At which uniaxial strain along z does the shortest interatomic distance of CsPbBr3 (cubic perovskite) reach 2.817 Å, within 0.004 Å? Calculations with LDA in the unnamed plane-wave code answer this. Each run must use one of the following settings: -3, -2.4, -1.2, -0.6 and 0 %.

At 0 %, the first calculation gives 2.885 Å. The current value is too high. Since stretching a crystal usually moves its atoms apart, the next run uses −0.6 %, which gives 2.868 Å. A straight line through the last two runs reaches the target at about −2.40 %. The nearest available setting, −2.4 %, gives 2.816 Å. The run at −2.4 % gives 2.816 Å, which meets the target of 2.817 Å. The search took three runs.